The aim here is to find the strain along [001] under uniaxial stress at which PtIrWMo (Pmm2) has a volume per atom of 15.40 Å³, within 0.02 Å³, using PBE calculations in VASP. No intermediate settings are available, as runs are limited to -2, -1, 0, +1 and +2 %.

At 0 %, the initial run yields 15.24 Å³. At this point the result is too low. It is known that stretching a crystal usually gives it more volume, so the search moves to +2 %, obtaining 15.40 Å³. This lies within the tolerance, so the search ends.